Density of InTe (rock salt) versus pressure: search for a target value

We search for the pressure that brings the density of InTe (rock salt) to 7.080 g/cm³, within 0.020 g/cm³, using PBEsol+D3 calculations in GPAW 26.7.0. The available settings are limited to 0, 1, 2 and 4 GPa.

The first run, at 4 GPa, gives 7.551 g/cm³. The result so far is too high. The search continues on the side indicated by the fact that pressure raises the density, with 1 GPa giving 7.202 g/cm³.

A straight line through the two latest results meets the target near 0.0 GPa, so 0 GPa is run next. It gives 7.070 g/cm³. The result is within tolerance, which ends the search after three runs.